For C (diamond) we search for the pressure that gives a lattice parameter a of 3.5247 Å within 0.0020 Å. Each run is a PET-MAD-S 1.6 calculation in UPET 0.3.1. Runs are possible only at 0, 3, 6, 9 and 12 GPa.

Our first setting is 6 GPa. It gives 3.5396 Å. Our last value was too high, and since pressure usually shortens the lattice parameters, we know where to look next. The run at 9 GPa gives 3.5315 Å.

The linear estimate from the two latest results is about 11.5 GPa. At 12 GPa, the nearest available setting, the result is 3.5236 Å. That meets the target of 3.5247 Å within the tolerance, so no further runs are needed.